For InBi (Immm), we searched for the strain along [100] under uniaxial stress that brings the density to 9.320 g/cm³, allowing a deviation of 0.005 g/cm³, using PBEsol as implemented in VASP. Runs are available at -1, -0.5, 0, +0.5 and +1 % and at no other settings.

At 0 %, the starting point, the result is 9.263 g/cm³.

The value so far is too low. Since stretching a crystal usually lowers its density, the next run moved to -1 %, which gave 9.321 g/cm³. This meets the target of 9.320 g/cm³ within the tolerance, which concludes the search.